# Finding the pressure that gives BaSrHf2O6 (P4/mmm) a target band gap

Using PBEsol in the unnamed code, we looked for the pressure at which the band gap of BaSrHf2O6 (P4/mmm) equals 3.645 eV to within 0.004 eV. Because runs can only be done at 0, 2.5, 5, 7.5 and 10 GPa, the question has to be settled at one of these settings.

The search begins at 5 GPa, where the value is 3.691 eV. The value is too high, and one run cannot show which direction helps, so we add a run at 2.5 GPa, giving 3.669 eV. The linear estimate from the last two runs is about -0.2 GPa. The closest setting we can use is 0 GPa, which yields 3.644 eV. This lies within the tolerance of the target, so the search ends here, after three runs.